**Screening crystals of four elements for a crystal with a given formation energy**

To find a crystal among 11 crystals of four elements whose formation energy is −2.65 eV/atom, within 0.10 eV/atom, we run MACE-MPA-0 calculations in MACE 0.3.16 for one candidate at a time.

Earlier calculations provide the mean nearest-neighbour distance of each candidate, and we list these values here.

\begin{tabular}{lr}
\hline
candidate & mean nearest-neighbour distance (Å) \\
\hline
LuAlGa2O6 (Cm) & 1.872 \\
Ti3TaSi3Ge (Pmm2) & 2.584 \\
CuRh2P2I2 (F-43m) & 2.388 \\
Ba4NbInO8 (C2/m) & 2.248 \\
BaZrAl4Au4 (P4mm) & 2.695 \\
Sc2GaInN4 (P3m1) & 2.061 \\
CaCdAsI (P-6m2) & 2.940 \\
Ni3PtRu3Ge4 (P3m1) & 2.435 \\
Fe3Co2NiSn6 (Cmmm) & 2.630 \\
GaIn2AsP2 (Cm) & 2.515 \\
CaZnCd2O4 (Cm) & 2.098 \\
\hline
\end{tabular}

Since earlier results for crystals of four elements show that a larger mean nearest-neighbour distance mostly goes with a higher formation energy, this trend serves as a guide in the search. The first candidate is Ni3PtRu3Ge4, and its formation energy comes out as −0.16 eV/atom. Being above the target, this points to a smaller mean nearest-neighbour distance, so we try LuAlGa2O6 at 1.872 Å. It yields −2.71 eV/atom. That settles the search: this crystal is the one that was looked for.